**Finding the biaxial strain in the (0001) plane at which B5PN4 (R3m) reaches the wanted density**

You want to know what biaxial strain in the (0001) plane brings the density of B5PN4 (R3m) to 3.566 g/cm³, give or take 0.010 g/cm³. I find out with GFN1-xTB in tblite. Keep in mind that the setup allows -4.5, -3, -1.5 and 0 % and nothing else.

The first result, at 0 %, is 3.342 g/cm³.

The value so far is too low. Since stretching a crystal usually lowers its density, I move to -1.5 %, which gives 3.430 g/cm³.

A straight line through the last two runs reaches the target at about -3.8 %. The nearest setting available is -4.5 %, and it gives 3.569 g/cm³.

This meets the target 3.566 g/cm³ within the tolerance, so no further runs are needed.

You can find every run from above in this table, kept in the order in which I made them.

| strain (%) | density (g/cm³) |
|---|---|
| 0 | 3.342 |
| -1.5 | 3.430 |
| -4.5 | 3.569 |